We want to find the biaxial strain in the (001) plane that brings the volume per atom of HgSn2Pb2Te5 (P4mm) to 29.99 Å³, with a tolerance of 0.08 Å³, using PET-OMAD-S calculations in UPET. Runs are available only at -1, 0, +1 and +2 %, and no intermediate settings may be used.

A first calculation at 0 % yields 30.47 Å³. At this stage the value is too high. It is known that stretching a crystal usually gives it more volume, and so the setting −1 % should bring the value closer to the target. The run gives 29.97 Å³.

The result lies within the tolerance, and the search for 29.99 Å³ is complete after two runs. Interpolation between the calculated points puts the setting for exactly 29.99 Å³ at roughly −0.96 %.